## Picking a crystal by substitution energy among cadmium-doped crystals that contain phosphorus

Task: among 12 cadmium-doped crystals that contain phosphorus, find one with a substitution energy of 0.17 eV, within 0.04 eV. Each candidate is calculated separately with MACE-MPA-0 in MACE 0.3.16. Earlier calculations give the change in volume per atom of each candidate, listed in the table below.

```
candidate    crystal structure                      defect  change in volume (%)
GaBP2                    P-4m2  Cd-doped, cell of 32 atoms                 1.430
Al3As2P                   Imm2  Cd-doped, cell of 30 atoms                 2.263
AlTlAsP                    R3m  Cd-doped, cell of 32 atoms                −0.395
AlInP2                   P-4m2  Cd-doped, cell of 32 atoms                 1.369
GaIn2As2P                 Imm2  Cd-doped, cell of 30 atoms                −0.054
GaInAsP                   P3m1  Cd-doped, cell of 32 atoms                −0.119
Al2InP3                 Cmc2_1  Cd-doped, cell of 36 atoms                 0.107
Al3In2AsP4                Imm2  Cd-doped, cell of 30 atoms                 0.114
GaIn2P3                   P3m1  Cd-doped, cell of 24 atoms                −0.358
GaIn3P4                   Amm2  Cd-doped, cell of 32 atoms                −0.159
Ga2In3As2P3                R3m  Cd-doped, cell of 30 atoms                −0.018
GaInP2                     R3m  Cd-doped, cell of 32 atoms                −0.196
```

In earlier results for cadmium-doped crystals that contain phosphorus, crystals with a larger change in volume per atom mostly show a higher substitution energy. That is the rule used here to select candidates.

1. We start with Cd-doped GaIn2As2P. Its substitution energy comes out as 0.28 eV.
2. With the value above the target, Cd-doped GaInP2 is chosen for its smaller change in volume per atom of −0.196 %. It yields 0.18 eV.

Since the result lies within the tolerance, the search is over and this crystal is the one sought.